Among 8 crystals of space group Cmc2_1, a crystal with a band gap of 1.22 eV, within 0.08 eV, was sought by calculating the band gap of one candidate after another with PBE+D3 in GPAW. The underlying structures are those obtained from an earlier relaxation with PBEsol.

The candidates are listed below together with their known mean atomic masses.

\begin{tabular}{lr}
\hline
candidate & mean atomic mass (u) \\
\hline
Al3As2P & 44 \\
Ge3N2O3 & 37 \\
Al3PN2 & 23 \\
Si3N2O3 & 20 \\
Ga3AsP2 & 58 \\
In3AsP2 & 80 \\
Si2N2O & 20 \\
Al3Sb2P & 59 \\
\hline
\end{tabular}

For crystals of space group Cmc2_1, earlier calculations indicate that the band gap is mostly smaller where the mean atomic mass is higher. The search made use of this. The search begins with Si3N2O3, which gives 3.17 eV. The value being too high, the search turns to Al3As2P, which has a higher mean atomic mass (44 u). Its calculated value is 1.79 eV. According to a linear estimate, the target corresponds to a mean atomic mass of about 54 u. The candidate closest to this among those left is Ga3AsP2 (58 u), with a result of 1.22 eV. This crystal is therefore the one that was sought, and the search ended there.